## The strain along [11-20] under uniaxial stress at which Al2AsP (P3m1) reaches a chosen band gap

Using r2SCAN in the unnamed plane-wave code, we calculate the band gap of Al2AsP (P3m1) at several values of the strain along [11-20] under uniaxial stress until it reaches 1.66 eV, within 0.01 eV. Here the available settings are 0, +0.5, +1 and +1.5 %, and results exist for no others.

The first run, at +1 %, gives 1.62 eV. The result falls short of the target, and one run cannot tell us which way to go. A second run at +0.5 % gives 1.65 eV. With this result inside the tolerance, the search is finished.